The search covers 13 crystals of four elements for a density of 5.95 g/cm³ ± 0.20 g/cm³. Each candidate is calculated separately with PET-OMat-S in UPET.

Known mean atomic mass for all candidates is listed below.

| candidate | structure | mean atomic mass (u) |
|---|---|---|
| ZnHg2TeSe2 | P-3m1 | 125 |
| Li4BN2Cl | P4/mmm | 13 |
| FeCo8Se3S5 | I4mm | 54 |
| In2Ag2Au3Bi3 | C2/m | 166 |
| MnFeCoNi9 | P4mm | 58 |
| Co3NiPd2O6 | C2/m | 45 |
| ZnSiSbAs | Pc | 73 |
| Al4As2PN | R3m | 38 |
| Fe6Si3SnPb2 | P3m1 | 79 |
| Al4CoNi2Rh | Pmmm | 48 |
| Li2ZnCdP2 | R3m | 42 |
| Mg2Co3Cu3C2 | P-4m2 | 44 |
| Cd2HgSe2S | Imm2 | 103 |

The choice is guided by earlier results for crystals of four elements: where the mean atomic mass is higher, the density is mostly higher as well. MnFeCoNi9 is calculated first and gives 8.75 g/cm³. The value is too high. Li4BN2Cl, whose mean atomic mass is lower at 13 u, gives 1.24 g/cm³. A straight-line estimate gives a mean atomic mass of about 41 u. Of the remaining candidates, Li2ZnCdP2 at 42 u is nearest. Result: 4.00 g/cm³. From a straight line through the last two points, the target lies at a mean atomic mass of roughly 62 u. FeCo8Se3S5, with 54 u, comes closest and gives 6.07 g/cm³. That meets the target within the tolerance. This crystal is the one sought, and the search ends here.